The task is to find the share of S replaced by Te at which NbAg3S4 (P-43m) has a volume per atom of 25.45 Å³, to within 0.20 Å³. The volume per atom is calculated with LDA in GPAW 26.7.0. Keep in mind that the crystal can be computed at 0, 25, 50 and 75 % only.

At 0 %, the first calculation gives 24.77 Å³. Next comes 50 %, which gives 26.82 Å³. It is chosen because the first run, made at the extreme setting, gave a value that was too low, so only settings on the opposite side are left to try. A straight line through the last two runs reaches the target at about 17 %. The nearest available setting is 25 %, which gives 25.53 Å³. This is within the tolerance of the target, so the search ends here.